Target: a band gap of 2.7 eV, within 0.1 eV, among 10 films that contain lead. Candidates are calculated sequentially with PBEsol in the unnamed code. Earlier calculations give the following values of mean nearest-neighbour distance for the candidates.

| candidate | crystal structure | film | mean nearest-neighbour distance (Å) |
|---|---|---|---|
| Cd2PbTe3(001) | – | 10 Å, Cd at the surface | 3.0625 |
| Sn3Pb2Sb5(100) | – | 15 Å, Pb at the surface | 3.0217 |
| SiSn2Pb(11-20) | R3m | 4.5 Å | 2.7620 |
| MgPbO3(11-20) | R3c | 10.8 Å | 2.0591 |
| ZrTiPb2O6(010) | Amm2 | 8.0 Å | 2.0134 |
| Pb3SeS2(010) | Immm | 9.0 Å | 2.8900 |
| CdPbAsP(010) | Cc | 8.6 Å | 2.5696 |
| Si3Ge6SnPb2(10-10) | P31m | 6.2 Å | 2.4557 |
| PbO2(010) | Pbcn | 14.8 Å | 2.1282 |
| HgSnPb2(010) | Cm | 3.4 Å | 2.9966 |

The search draws on a trend seen in earlier results for films that contain lead, where a larger mean nearest-neighbour distance mostly comes with a smaller band gap.

We begin with HgSnPb2(010), which gives 0.0 eV. Too low. The next choice is ZrTiPb2O6(010), whose mean nearest-neighbour distance of 2.0134 Å is smaller, and it yields 2.7 eV. This crystal meets the target of 2.7 eV, which concludes the search after two runs.